Which biaxial strain in the (001) plane gives ZrTi5N6 (C2/m) a mean nearest-neighbour distance of 2.100 Å? The tolerance is 0.002 Å. Runs with PBE in the unnamed plane-wave code settle this. Runs are available only at the following settings: -3, -2, -1 and 0 %.

The search starts at -3 %. The value there is 2.085 Å. The result up to now is too low. The relevant fact is that stretching a crystal usually moves its atoms apart. This points toward -2 %. At -2 % the value is 2.100 Å. This is close enough to the target. No further runs are needed.